# Finding the biaxial strain in the (001) plane that gives In2Cu3Ag (Amm2) a specified volume per atom

The task is to find the biaxial strain in the (001) plane at which the volume per atom of In2Cu3Ag (Amm2) reaches 16.77 Å³, within 0.02 Å³. This is answered by calculations with MACE-MPA-0 in MACE. The settings for which runs can be made are limited to -1.2, 0, +1.2 and +2.4 %. Values between or beyond these cannot be calculated.

The first run, at 0 %, gives 16.43 Å³.

The result so far is too low, and since stretching a crystal usually gives it more volume, the setting +2.4 % is the appropriate next step. It gives 16.76 Å³. The result agrees with the target of 16.77 Å³ within the tolerance, so the search is complete after two runs.